Crystals that contain potassium: search for a set minimum direct gap

This search looked for a crystal among 14 crystals that contain potassium whose minimum direct gap came to 2.808 eV within 0.200 eV, calculating each candidate in turn with PBE in VASP. Earlier calculations had already given the volume per atom of every candidate. These values were as follows.

```
candidate      structure  volume per atom (Å³)
KInSe2             I-42d                34.513
KS                 P-62m                31.491
KClO4              F-43m                18.516
KNaTiF6            F-43m                16.462
RbKGeF6             P3m1                16.254
K8SeO3             Pm-3m                26.701
K2ZrZnO4           F-43m                22.528
K2Sn2SbAs           P3m1                35.329
Rb3K3Cu2O2         P-4m2                33.278
KSbO3                R-3                16.103
KNaPdH4            I-4m2                16.565
K2Se        antifluorite                38.821
K4PdPtF12           R-3m                16.949
KLiS            P6_3/mmc                23.253
```

For crystals that contain potassium, earlier results showed that the minimum direct gap was mostly smaller where the volume per atom was larger. The search made use of this.

The first candidate was KInSe2, with a minimum direct gap of 1.401 eV.

Since the value was below the target, the search moved to a smaller volume per atom with KS, at 31.491 Å³, which gave 1.801 eV.

The linear estimate from the last two results pointed to a volume per atom of about 23.883 Å³, and KLiS, whose volume per atom was 23.253 Å³, came closest of the remaining crystals. It gave 2.721 eV.

The result matched the target of 2.808 eV within the tolerance, so this crystal was the one sought.